**Choosing the pressure that gives Ca2TiCrO6 (P4/mmm) a wanted density**

The task is to find the pressure that gives Ca2TiCrO6 (P4/mmm) a density of 4.28 g/cm³. The result may differ from the target by 0.01 g/cm³. Each run uses PBE in VASP. Calculations are available only at 0, 4, 8 and 12 GPa.

The first setting tried is 0 GPa. The calculation gives 4.06 g/cm³. At this point the value is too low. The relevant fact is that pressure raises the density. This points to 8 GPa as the next setting. The run gives 4.24 g/cm³.

The last step went the right way but not far enough. The next run is at 12 GPa, further on. It gives 4.31 g/cm³. The search ends without a match. The target 4.28 g/cm³ falls between the results of the neighbouring settings 8 GPa and 12 GPa. Neither lies within the tolerance. The best of the two is 12 GPa, at 4.31 g/cm³. Interpolating linearly, the target would be reached near 10.3 GPa.